Which of 17 films that contain niobium has a density of states near the Fermi level of 0.809 states/eV per atom, within 0.050 states/eV per atom? To answer this, we calculate the density of states near the Fermi level of one candidate after another with PBE in VASP 6.6.1.

Earlier calculations provide the mean nearest-neighbour distance for every candidate. These values are collected below.

| candidate | crystal structure | film | mean nearest-neighbour distance (Å) |
|---|---|---|---|
| HfNbN2(11-20) | P-6m2 | 7.6 Å | 2.1257 |
| TaNbN2(11-20) | P-6m2 | 4.5 Å | 2.0330 |
| TaNb2Mo(010) | – | 9 Å, Ta at the surface | 2.7788 |
| Ti2Nb(111) | – | 14 Å, Nb at the surface | 2.8720 |
| NbMoSi4(100) | Cmmm | 4.6 Å | 2.5195 |
| NbReSi(10-10) | P-62m | 5.9 Å | 2.5324 |
| NbW4(0001) | R-3m | 13.9 Å | 2.6700 |
| TaNbSe3(010) | P2_1/m | 3.4 Å | 2.5255 |
| ZrNbC2(001) | – | 9 Å, Nb at the surface | 2.1817 |
| NbN(10-10) | – | 8 Å, Nb at the surface | 2.1558 |
| NbW2Mo3(010) | Cmm2 | 4.5 Å | 2.5694 |
| HfTaNbC3(110) | I4mm | 6.8 Å | 2.1867 |
| TiNb2CN2(110) | I4mm | 8.8 Å | 2.1195 |
| Ta2NbC3(001) | – | 13 Å, Nb at the surface | 2.1867 |
| NbC(110) | zinc blende | 5.1 Å | 2.0367 |
| NbW2(001) | I4/mmm | 9.7 Å | 2.6997 |
| Nb2W2MoSi(010) | – | 9 Å, Si at the surface | 2.6829 |

For films that contain niobium, earlier results indicate that the density of states near the Fermi level is mostly higher where the mean nearest-neighbour distance is larger. The choice of candidate is guided accordingly.

1. We begin with NbW2Mo3(010), for which the calculation gives 1.089 states/eV per atom.
2. The result exceeds the target. We therefore turn to NbMoSi4(100), whose mean nearest-neighbour distance is smaller at 2.5195 Å, and obtain 0.680 states/eV per atom.
3. The value lies below the target, which points to a crystal with a larger mean nearest-neighbour distance. For NbReSi(10-10), with 2.5324 Å, the result is 1.017 states/eV per atom.
4. As the result is too high, we proceed to TaNbSe3(010), whose mean nearest-neighbour distance of 2.5255 Å is smaller. The calculation gives 0.776 states/eV per atom.

The result matches the target of 0.809 states/eV per atom within the tolerance, so this is the crystal we were looking for.